The volume per atom of MgTi2O4 (spinel) is to be brought to 10.927 Å³ (tolerance 0.010 Å³) by varying the biaxial strain in the (001) plane. Each run uses PBE in SIESTA. Available settings for the runs: -2.4, -1.6, -0.8 and 0 %. No other values can be run.

The first calculation, at -0.8 %, yields 11.080 Å³. The value is too high. Stretching a crystal usually gives it more volume, so the search moves to -1.6 %, which gives 11.000 Å³. A linear estimate gives about -2.33 %. Run at -2.4 %, nearest possible: 10.921 Å³. That meets the target 10.927 Å³ within tolerance. Search stopped after three runs.